So, for ZrTiO4 (P2/c): which thickness of a film with (001) faces brings its minimum direct gap to 3.84 eV, to within 0.02 eV? We'll work it out with HSE06, using the unnamed code. For the structures, we started from ones relaxed with PBEsol. We can only run it at 5.1, 7.6, 10.2 and 12.7 Å, so those are the settings to pick from.

At 7.6 Å, the result is 4.04 eV. We're over the target. To see which way things go, we try 12.7 Å, and that gives 3.84 eV. That lands inside the tolerance around the target of 3.84 eV, so we stop.